The target is a band gap of 0.57 eV, within 0.10 eV, and the candidates are 13 crystals that contain magnesium. Calculations with WC in GPAW are run for one of them at a time. The crystal structures were relaxed beforehand with PBEsol.

The table below lists the known mean atomic mass of each candidate.

```
candidate,structure,mean atomic mass (u)
MgCdSe2,P-6m2,74
MgZn2Te3,P3m1,90
Mg5HgTeSe5,P3m1,70
MgZnO2,R-3m,30
Mg3CoSi2O8,Pmc2_1,23
Mg4ZrTiO8,C2/m,26
Mg3ZnO4,Pmmm,25
LaMg2SbO6,R-3,41
MgHgTe10,C2/m,125
Mg3ZnF8,Cmmm,24
MgHgSe10,C2/m,85
MgZn2Se3,P3m1,65
MgZn2S3,P3m1,42
```

Among crystals that contain magnesium, a higher mean atomic mass has mostly gone with a smaller band gap in earlier results. We use this to decide which candidate to try.

1. First we calculate Mg3ZnO4 and obtain 2.95 eV.
2. Too high. The next candidate, Mg5HgTeSe5, has a higher mean atomic mass of 70 u and gives 0.58 eV.

That matches the target of 0.57 eV, so this crystal is the one sought.